Locating a crystal of specified formation energy among crystals of four elements

The 11 crystals of four elements considered here are calculated one at a time with SevenNet-0 in SevenNet, until one gives a formation energy of -2.7265 eV/atom within 0.0900 eV/atom.

The known mean atomic masses of the candidates are as follows.

| candidate | structure | mean atomic mass (u) |
|---|---|---|
| ZrHfSi2O8 | I-4m2 | 37.82 |
| Ca2TaTlO6 | P4/mmm | 56.15 |
| Ni2CuAg3Sn2 | P-4m2 | 92.75 |
| HfTiTa2Si8 | P2 | 67.74 |
| ScInSi2O7 | C2/m | 29.81 |
| Zr3HfPb4O12 | I4mm | 73.65 |
| Si2SbAs3O14 | P3 | 31.33 |
| BaSrZr2Te6 | P-6m2 | 117.30 |
| Mg3In2GeO8 | Cm | 35.94 |
| Bi4AsIO4 | C2/m | 110.17 |
| Zr4Hf2CO5 | P3m1 | 67.82 |

Among crystals of four elements, a higher mean atomic mass has mostly gone with a higher formation energy in earlier results, and the choice is guided by this.

The first candidate is Bi4AsIO4, with a formation energy of -0.8705 eV/atom.

With the result above the target, Ca2TaTlO6 follows, having a mean atomic mass of 56.15 u, which is lower. Its result is -2.2058 eV/atom.

Drawing a straight line through the two latest results gives a mean atomic mass of roughly 35.08 u. Mg3In2GeO8, with 35.94 u, is nearest among those remaining and returns -2.1118 eV/atom.

Contrary to the rule of thumb, Mg3In2GeO8 lies further from the target, which shows that the mean atomic mass is not all that counts. With the result above the target, ScInSi2O7 follows, having a mean atomic mass of 29.81 u, which is lower. Its result is -2.7451 eV/atom.

As the value meets the target of -2.7265 eV/atom within the tolerance, the search ends with this crystal.